### Searching crystals that contain iridium for a chosen density

Here we look for a crystal with a density of 10.286 g/cm³, within 0.500 g/cm³, among 9 crystals that contain iridium. One candidate at a time is calculated with PBE using VASP. The following table shows the mean atomic mass of each candidate, known in advance.

```json
[
  {"candidate": "Al7Co4Ir (Pmmm)", "mean atomic mass (u)": 51.4},
  {"candidate": "Ni3IrSi2 (P-3m1)", "mean atomic mass (u)": 70.7},
  {"candidate": "Ba2SrIrO6 (Fm-3m)", "mean atomic mass (u)": 65.0},
  {"candidate": "PdIr3 (Cu3Au type)", "mean atomic mass (u)": 170.8},
  {"candidate": "Ni3IrSi2Ge2 (I4mm)", "mean atomic mass (u)": 71.2},
  {"candidate": "Ir3Te5Se (Cm)", "mean atomic mass (u)": 143.7},
  {"candidate": "PtRhIr2 (P4mm)", "mean atomic mass (u)": 170.6},
  {"candidate": "TiIrRu2O8 (P2/m)", "mean atomic mass (u)": 47.5},
  {"candidate": "LaIrSi3 (I4mm)", "mean atomic mass (u)": 83.1}
]
```

Here a trend helps: among crystals that contain iridium, a higher mean atomic mass mostly goes with a higher density, according to earlier results. This guides which candidate to try next.

Starting with Al7Co4Ir, the calculation yields 5.715 g/cm³.

That falls short, so the next candidate is LaIrSi3, with a higher mean atomic mass of 83.1 u. Its result is 7.547 g/cm³.

A straight line through the last two results puts the target at a mean atomic mass of about 130.5 u. Among the crystals left, Ir3Te5Se comes nearest (143.7 u), and it gives 10.016 g/cm³.

This crystal matches the target, which ends the search after three runs.